Which biaxial strain in the (0001) plane brings the mean nearest-neighbour distance of Ba2LaSbO6 (R-3) to 2.2136 Å, within 0.0009 Å? Calculations with PET-OMat-S, done in UPET, settle this. Only the settings -1.5, -1, -0.5 and 0 % can be computed.

Run 1 is at 0 %. It gives 2.2201 Å. The value is too high. We know that stretching a crystal usually moves its atoms apart. So we move to -1 %. The result is 2.2110 Å. A linear estimate from the last two runs gives about -0.71 %. The run is made at -0.5 %, the nearest setting. Result: 2.2153 Å. Between -1 % and -0.5 % there is no further setting. The target 2.2136 Å lies between their results. Neither is within the tolerance. We report -0.5 % as the closest, with 2.2153 Å. A straight line through the two results gives about -0.70 %.

The runs are collected in the table below. The order is that of execution.

```json
[
  {"strain (%)": 0, "mean nearest-neighbour distance (Å)": 2.2201},
  {"strain (%)": -1, "mean nearest-neighbour distance (Å)": 2.2110},
  {"strain (%)": -0.5, "mean nearest-neighbour distance (Å)": 2.2153}
]
```